Calculations with PET-MAD-S 1.6, performed in UPET, are used to locate the biaxial strain in the (11-20) plane at which Ge2SnTe2Se (P-3m1) has a mean nearest-neighbour distance of 2.963 Å, within 0.001 Å. Within this study, a crystal can be computed at 0, +1, +2 and +3 % only.

Starting at 0 % gives a value of 2.959 Å. It is well established that stretching a crystal usually moves its atoms apart. As the current result was too low, the setting +2 % was the sensible next choice, and it returned 2.966 Å.

The two latest results, joined by a straight line, suggest about +1.1 %. At +1 %, the closest available value, the calculation gives 2.963 Å. The value is acceptably close to 2.963 Å, and no further runs are required.